Here we search 9 crystals that contain sulfur for a bulk modulus of 32 GPa, allowing 1 GPa. The calculations use MACE-MPA-0+D3(BJ) in MACE and treat one candidate at a time.

Earlier calculations provide the volume per atom of every candidate, which we collect here.

| candidate | volume per atom (Å³) |
|---|---|
| Cd4HgS5 (Cm) | 25.5 |
| WMo3TeS7 (P3m1) | 18.4 |
| Mg2ZnCdSe2S2 (C2/m) | 19.0 |
| Ga2S5 (C2/m) | 21.6 |
| ZrPtS4 (P3m1) | 20.6 |
| Sn4SeS7 (P3m1) | 22.6 |
| Sn2SeS3 (P3m1) | 23.3 |
| Zr2Hf3S10 (C2/m) | 21.7 |
| Sb4Te4SeS (P2/m) | 29.5 |

Earlier results for crystals that contain sulfur show that those with a larger volume per atom mostly have a lower bulk modulus. We use this to guide the choice of candidates.

For WMo3TeS7, the first crystal we calculate, the bulk modulus is 64 GPa. That lies above the target, so we look for a larger volume per atom. The choice is Cd4HgS5, whose volume per atom is 25.5 Å³, and the result is 57 GPa. Since the value is too high, the next candidate should have a larger volume per atom. We take Sb4Te4SeS, with 29.5 Å³, which gives 32 GPa. That matches the target of 32 GPa, so this is the crystal we wanted, and the search is complete after three runs.